# Which pressure gives Sr2ZrSnO6 (Pmm2) the wanted band gap

Runs with PBEsol in VASP 6.6.1 are used to locate the pressure at which the band gap of Sr2ZrSnO6 (Pmm2) equals 2.902 eV, within 0.040 eV. Runs can be set up at 0, 4, 8 and 12 GPa. Intermediate settings are not possible.

Run 1, at 0 GPa, gives 2.634 eV. The starting setting was the end of the available range, and its value was too low. The search can move in one direction only. Next: 8 GPa, giving 3.171 eV. The last two runs, joined by a straight line, put the target near 4.0 GPa. At 4 GPa, the nearest setting, the result is 2.916 eV. The target was 2.902 eV, and this result is within tolerance. Done.